Problem: find the strain along [100] under uniaxial stress at which the volume per atom of Hf3SnO8 (Pmm2) reaches 11.012 Å³ within 0.006 Å³. The volume per atom is calculated with PET-OMAD-S in UPET. Only the settings -2, -1, 0, +1 and +2 % can be computed.

The first run, at 0 %, gives 11.069 Å³. Present result: too high. Relevant relation: stretching a crystal usually gives it more volume. Next setting: -1 %. Result at -1 %: 11.041 Å³. A straight line through the two most recent runs puts the target at roughly -2.0 %. The next run uses -2 %, the closest possible setting, and yields 11.013 Å³. The deviation from 11.012 Å³ is within the tolerance. The search is complete after three runs.